Which of 12 crystals of four elements has a formation energy of −2.41 eV/atom, within 0.09 eV/atom? The formation energy is calculated with PBEsol in GPAW 26.7.0, one candidate at a time. Here is the volume per atom for each candidate, taken from earlier calculations.

| candidate | volume per atom (Å³) |
|---|---|
| ZnCu2PbS4 (I-4) | 20.24 |
| ZrSi3Ge2N8 (Pm) | 12.22 |
| BaTi2PbO6 (I4mm) | 12.67 |
| CaMgAgN (F-43m) | 16.82 |
| SrLi2Ta2Se7 (I4/mmm) | 22.43 |
| Sr2WTeO8 (I-4) | 14.49 |
| ZnCd4SeS4 (Cm) | 24.03 |
| Cd4TeSe2S (Pmm2) | 28.47 |
| RbNaTiO3 (C2/c) | 14.83 |
| Zr10ZnCdPb6 (P-31m) | 21.62 |
| Cs2SrSiO4 (P-3m1) | 17.14 |
| ZrTl2NiTe4 (I-42m) | 28.54 |

Among crystals of four elements, a larger volume per atom has mostly gone with a higher formation energy in earlier results. That is used here to pick candidates.

The first candidate is CaMgAgN, with a formation energy of 0.22 eV/atom. That is too high, so a crystal with a smaller volume per atom is next: BaTi2PbO6, whose volume per atom is 12.67 Å³. It gives −2.77 eV/atom. Below target. Next is RbNaTiO3, chosen for its larger volume per atom (14.83 Å³), and it gives −2.47 eV/atom. This crystal meets the target, so the search is done.